I wanted to find the biaxial strain in the (0001) plane at which the mean nearest-neighbour distance of TiPbBi2O6 (R3) reaches 2.097 Å, within 0.001 Å, using PBEsol calculations in VASP. I can only run calculations at the following settings: -1, 0, +1 and +2 %.

Starting point: -1 %, result 2.090 Å. At this point the result is too low. I know that stretching a crystal usually moves its atoms apart, so the next setting to try is 0 %. It gave 2.093 Å.

From a straight line through the last two runs I expected the target near +1.3 %. The run at +1 %, the nearest setting, gave 2.098 Å. The result lies within the tolerance of the target, so no further runs are needed.